Target lattice parameter c of ZrTiO4 (P-4m2): search over pressure

Sought: the pressure that gives ZrTiO4 (P-4m2) a lattice parameter c of 5.17 Å, within 0.02 Å. All runs were made with rigid-ion Morse in LAMMPS. No settings other than 0, 2, 4 and 8 GPa were considered in the calculations.

At 2 GPa, the first run yields 5.26 Å.
The next run used 4 GPa, which gave 5.21 Å. This setting was chosen on the side indicated by physics, since pressure usually shortens the lattice parameters and the preceding value was too high.
Continuing in the same direction, a run at 8 GPa is made, as the last step fell short. It yields 5.11 Å.
Although 5.17 Å is bracketed by the results for 4 GPa and 8 GPa, which are neighbouring settings, neither result is close enough to it. No finer setting is available. The best result is 5.21 Å, for 4 GPa, and linear interpolation puts the target at about 5.6 GPa.